The question is at which biaxial strain in the (001) plane the strain normal to the plane of CeSb (rock salt) reaches 0.077 %, within 0.009 %. Calculations with PBEsol in VASP 6.6.1 are used to answer it. Calculations could be carried out only at the following settings: -2, -1, +1 and +2 %.

A first calculation was made at +1 %. It gave −0.049 %. It is known that a crystal that is stretched in a plane usually gets thinner across it. As the present value is too low, the search moved to −2 %, which gave 0.080 %. The target is thus met within the tolerance, and the search concludes. For a result of exactly 0.077 %, interpolation between the runs indicates about −1.93 %.